The question was which of these 9 crystals that contain nitrogen has a density of 5.451 g/cm³, give or take 0.090 g/cm³. I ran the candidates one by one with GFN1-xTB in tblite. The table lists the mean atomic mass of each candidate. These values were known beforehand.

| candidate | structure | mean atomic mass (u) |
|---|---|---|
| Si2GeN4 | Pm | 26.4 |
| Ti4C3N | Pm-3m | 30.2 |
| B6As3P2N | P3m1 | 30.5 |
| Ti2VCN2 | Imm2 | 31.1 |
| Ga4SbN3 | P-43m | 55.3 |
| HfTi5C2N2 | C2 | 47.0 |
| Al8P7N | R3m | 27.9 |
| B5As2P2N | R3m | 28.0 |
| HfSi5N8 | R-3m | 30.8 |

Earlier results help here. For crystals that contain nitrogen, those with a higher mean atomic mass mostly show a higher density. So the mean atomic mass guides the search.

The first run was for B6As3P2N. It gave a density of 4.365 g/cm³.

The result was below the target. So I went to a higher mean atomic mass and chose Ti2VCN2 (31.1 u). That gave 5.923 g/cm³.

That is too high, so I picked a crystal with a lower mean atomic mass: HfSi5N8, at 30.8 u. It gave 5.430 g/cm³.

That matches 5.451 g/cm³ within the tolerance. This is the one. It took three runs.